This search looks for a crystal among 15 crystals with the Heusler structure whose elastic constant C12 comes to 77.32 GPa, to within 4.00 GPa. Each is calculated in turn with PET-OMat-S in UPET 0.3.1. Mean nearest-neighbour distance of the candidates, from earlier calculations:

| candidate | mean nearest-neighbour distance (Å) |
|---|---|
| Al2NiRh | 2.5589 |
| LiMgPd2 | 2.6824 |
| AgPd2Ge | 2.7478 |
| TiGa2Ag | 2.7927 |
| InNi2Ag | 2.6736 |
| CaCdPd2 | 2.9375 |
| In2NiAg | 2.8646 |
| VCo2Si | 2.4561 |
| Al2CoCu | 2.5253 |
| Cr2GaCo | 2.5403 |
| Li2LaPb | 3.0883 |
| TiV2W | 2.6828 |
| MgZn2Ag | 2.7870 |
| Al2CuAg | 2.6886 |
| Al2CoRu | 2.5421 |

Among crystals with the Heusler structure, earlier results link a larger mean nearest-neighbour distance to a lower elastic constant C12 in most cases. The search uses this to pick the next candidate.

Run 1, InNi2Ag: 133.03 GPa.

Result too high. Next candidate In2NiAg, mean nearest-neighbour distance 2.8646 Å, larger than before. Result 63.41 GPa.

From a linear estimate, the target lies at a mean nearest-neighbour distance of about 2.8264 Å. TiGa2Ag has 2.7927 Å and yields 79.39 GPa.

Match found after three runs: this is the crystal that was sought.